This page tracks a search among 16 point defects in crystals that contain cadmium. The goal is a change in volume per atom of 0.80 %, give or take 0.20 %. Candidates are calculated one by one with PBEsol in the unnamed code. For each candidate, the distance to the site's neighbours is known from earlier calculations. The table lists these values.

| candidate | crystal structure | defect | mean distance to neighbours (Å) |
|---|---|---|---|
| CdSnP2 | I-42d | Ga-doped, cell of 32 atoms | 2.3943 |
| CdSiP2 | I-42d | 10% B | 2.0076 |
| Cd3Hg2SeS4 | I-4m2 | Sb-doped, cell of 30 atoms | 2.6488 |
| ZnCdTe2 | P3m1 | Sb-doped, cell of 48 atoms | 2.9864 |
| Cd3Cu2Sn3O8 | C2 | Ag-doped, cell of 32 atoms | 2.7522 |
| In2CdO4 | spinel | 25% Mg | 2.1185 |
| CdSiAs2 | I-42d | S-doped, cell of 32 atoms | 2.5022 |
| Mg2ZnCd2S5 | Imm2 | Te-doped, cell of 30 atoms | 2.7262 |
| MgZn2CdS4 | P3m1 | Ga-doped, cell of 32 atoms | 2.3999 |
| CdAg5Sn2 | Pmm2 | Hg-doped, cell of 32 atoms | 3.0246 |
| Mg2Cd3Se5 | I-4m2 | Bi-doped, cell of 50 atoms | 2.8201 |
| In2CdTe4 | I-4 | Ga-doped, cell of 35 atoms | 2.6781 |
| Cd5SeS4 | R3m | As-doped, cell of 30 atoms | 2.5630 |
| MnCdTeSe | Cm | Bi-doped, cell of 32 atoms | 2.7757 |
| CdAg2SnSe2S2 | Fmm2 | O-doped, cell of 32 atoms | 2.2384 |
| MgCdSeS | Pmm2 | As-doped, cell of 32 atoms | 2.6044 |

Earlier results for point defects in crystals that contain cadmium show a trend. Those with a larger distance to the site's neighbours mostly have a larger change in volume per atom. We use this to guide the choice.

The first candidate is Ag-doped Cd3Cu2Sn3O8. Its change in volume per atom comes out as 1.03 %. This is too high. So we pick a crystal with a smaller distance to the site's neighbours: Te-doped Mg2ZnCd2S5, at 2.7262 Å. It gives 2.46 %. The rule of thumb fails for Te-doped Mg2ZnCd2S5. Its result moved away from the target, so the distance to the site's neighbours is not the whole story. Since the value is too high, we look for a smaller distance to the site's neighbours. Ga-doped MgZn2CdS4 has 2.3999 Å. It gives -0.34 %. Drawing a straight line through the last two results gives a distance to the site's neighbours of about 2.5328 Å. We pick As-doped Cd5SeS4, whose distance to the site's neighbours of 2.5630 Å is closest. It gives 0.64 %. This is the crystal the search was after. It took four runs to find it.